## Finding the strain along [001] under uniaxial stress at which NbAlO4 (Cmmm) reaches a given band gap

To find the strain along [001] under uniaxial stress that gives NbAlO4 (Cmmm) a band gap of 1.683 eV within 0.008 eV, I ran r2SCAN calculations in VASP. The setup allows runs at 0, +1, +2 and +3 % and at no other settings.

Run one, at 0 %: 1.629 eV.

With the first run at the limit of the range giving a value that was too low, every remaining setting lies on one side of it. Next in line was +1 %, which gave 1.685 eV. That is within the tolerance of the target, so the search ends here.